**Search over share of Al replaced by Zn for a target lattice parameter c of AlGaO3 (R-3)**

To find the share of Al replaced by Zn giving AlGaO3 (R-3) a lattice parameter c of 13.5207 Å (tolerance 0.0040 Å), a series of PET-OMat-S calculations was run in UPET. Only the settings 0, 7.14, 12.5 and 25 % can be run.

The search starts at 0 %, with a result of 13.3921 Å. Starting from an end setting gave a result that is too low. The search therefore proceeds in the one direction left open, to 12.5 %, where the result is 13.5119 Å.

The result moved toward the target without reaching it, so the setting is taken further to 25 %, giving 13.5215 Å. The deviation from the target is within the tolerance, which ends the search.